I ask at which strain along [110] under uniaxial stress the density of ZrHfSiGeO8 (I-4m2) reaches 5.93 g/cm³, within 0.01 g/cm³, and answer this with PET-OMat-S calculations in UPET 0.3.1. The settings available to me were -3, -1.5, 0, +1.5 and +3 %, and I have no results in between.

I start at -1.5 % and obtain 6.01 g/cm³. At this point my result was too high. It is known that stretching a crystal usually lowers its density, so the next setting I chose was +1.5 %, and it yielded 5.96 g/cm³.

The last two runs, joined by a straight line, put the target at roughly +3.3 %. At +3 %, the nearest available setting, I find 5.93 g/cm³. This is close enough to 5.93 g/cm³ to meet the tolerance, and I stopped there.